## Finding the biaxial strain in the (11-20) plane that gives NbMoSiC (R3m) a chosen Fermi velocity

Using LDA in SIESTA 5.4.2, we look for the biaxial strain in the (11-20) plane that brings the Fermi velocity of NbMoSiC (R3m) to 3.736 ×10⁵ m/s, within 0.010 ×10⁵ m/s. For the structures, we used geometries relaxed with r2SCAN. Only the settings -3.6, -2.4, -1.2 and 0 % are available for runs.

A first calculation at 0 % yields 3.464 ×10⁵ m/s. The first setting tried sits at the edge of the range, and the result was too low. Only settings on one side are left to try. −2.4 % comes next and yields 3.622 ×10⁵ m/s.

On a straight line through the two most recent points, the target would be met at about −4.1 %. The closest available setting, −3.6 %, gives 3.737 ×10⁵ m/s. This is within tolerance. The answer is −3.6 %, where the value is 3.737 ×10⁵ m/s, found after three runs.